Among 12 crystals of space group Pm-3n, we look for one with a Sommerfeld coefficient of 3.9 mJ/(K²·mol of atoms), within 0.2 mJ/(K²·mol of atoms). The Sommerfeld coefficient is calculated with PBEsol+DMFT using w2dynamics, for one candidate after another. The crystal structures were relaxed beforehand with r2SCAN, a different method from the one used for these values. The calculations assume a paramagnet at 600 K. Each candidate's maximum instantaneous d-shell moment has been calculated before, and the values are summarised below.

| candidate | max. instantaneous moment of a d shell (μB) |
|---|---|
| AlMo3 | 1.75 |
| Mo3Si | 1.74 |
| Nb3Al | 1.74 |
| RhMo3 | 1.78 |
| Fe3As | 2.37 |
| Cr3Si | 1.92 |
| Nb3Ni | 1.74 |
| Ta3Rh | 1.30 |
| Nb3Sb | 1.74 |
| V3Ge | 1.89 |
| IrMo3 | 1.77 |
| Nb3Si | 1.73 |

Since earlier results for crystals of space group Pm-3n show that a larger maximum instantaneous d-shell moment mostly goes with a larger Sommerfeld coefficient, we can use the maximum instantaneous d-shell moment to guide the choice.

The search starts with Nb3Si, which gives 3.3 mJ/(K²·mol of atoms).

As the value falls short of the target, a crystal with a larger maximum instantaneous d-shell moment is chosen next. This is AlMo3, at 1.75 μB, and the result is 1.1 mJ/(K²·mol of atoms).

The rule of thumb does not hold for AlMo3, whose result lies further from the target. Clearly more than the maximum instantaneous d-shell moment counts here, and we continue. As the value falls short of the target, a crystal with a larger maximum instantaneous d-shell moment is chosen next. This is V3Ge, at 1.89 μB, and the result is 6.0 mJ/(K²·mol of atoms).

Joining the last two results with a straight line points to a maximum instantaneous d-shell moment near 1.83 μB. The closest remaining candidate is RhMo3, at 1.78 μB, which yields 3.8 mJ/(K²·mol of atoms).

That is close enough to 3.9 mJ/(K²·mol of atoms), and the search ends with this crystal.